Finding a crystal with a target minimum direct gap among crystals of three elements

The aim is to find, among 11 crystals of three elements, a crystal whose minimum direct gap is 1.183 eV to within 0.200 eV. The minimum direct gap was computed with MS2 in VASP 6.6.1, one candidate at a time. The crystal structures used here had been relaxed beforehand with PBEsol. The table below lists the mean atomic mass of each candidate, which is already known.

| candidate | structure | mean atomic mass (u) |
|---|---|---|
| ZnPb3S4 | R-3m | 101.90 |
| Sc4AlN5 | I4/m | 27.68 |
| CaSb2O6 | P-31m | 42.18 |
| TiSiO4 | Fmmm | 23.32 |
| ZrTi3O8 | P-4m2 | 30.23 |
| HfSn3O8 | Pmmm | 55.22 |
| Ga4SbAs3 | I-42m | 78.18 |
| TiSi2O6 | C222 | 22.23 |
| ZrSiO4 | P2 | 30.55 |
| HfSi7C8 | P3m1 | 29.45 |
| AlGaO3 | R-3 | 28.94 |

The choice is guided by earlier results for crystals of three elements: those with a higher mean atomic mass mostly have a smaller minimum direct gap. We started with Sc4AlN5, which gives 1.449 eV. This is above the target, so we turned to ZrSiO4, whose mean atomic mass of 30.55 u is higher. Its result is 5.078 eV. With ZrSiO4, the result went the wrong way, which means the mean atomic mass is not all that counts. We nevertheless continue the search. Since the result is too high, we moved to a higher mean atomic mass and calculated Ga4SbAs3 (78.18 u), obtaining 0.580 eV. This is below the target, so we turned to HfSn3O8, whose mean atomic mass of 55.22 u is lower. Its result is 1.303 eV. This crystal is the one we were looking for, and the search ends here.